## Sc2TiInO6 (R3): pressure required for a given volume per atom

Calculations with PBEsol in VASP 6.6.1 were used to find at which pressure the volume per atom of Sc2TiInO6 (R3) came to 11.370 Å³, within 0.020 Å³. The available settings were limited to 0, 2, 4 and 6 GPa, and no runs were made at other values.

At 0 GPa, the starting point, the result was 11.635 Å³. It was known that pressure lowers the volume per atom. As the value was too high, 4 GPa was chosen next, and it gave 11.377 Å³. This met the tolerance, and the search stopped after two runs.